At which biaxial strain in the (110) plane does the density of BaCaTi2O6 (P4/mmm) come to 4.858 g/cm³, give or take 0.020 g/cm³? We answer this with r2SCAN runs in VASP. The available settings are limited to 0, +1.5, +3 and +4.5 %, and the answer must be sought among these.

First run at +4.5 %: 4.749 g/cm³. +1.5 % is the next setting to try, since the current value is too low and stretching a crystal usually lowers its density. It comes out at 4.951 g/cm³. A straight line through the last two runs hits the target at about +2.9 %. The nearest available setting is +3 %, which gives 4.849 g/cm³. That matches 4.858 g/cm³ within the tolerance. Search finished.